Search for ZrTiSiGe (Pmmm): at what strain along [001] under uniaxial stress is the mean nearest-neighbour distance equal to 2.680 Å, within 0.001 Å? Each run is an r2SCAN calculation in VASP 6.6.1. Runs are available only at 0, +1, +2 and +3 %.

The search starts at 0 %. The result is 2.685 Å. Since the first value was too high and came from an end setting, the search can only move one way. It moves to +1 %, which gives 2.679 Å.

This is within the tolerance. The search ends. For exactly 2.680 Å, interpolation between runs gives about +0.83 %.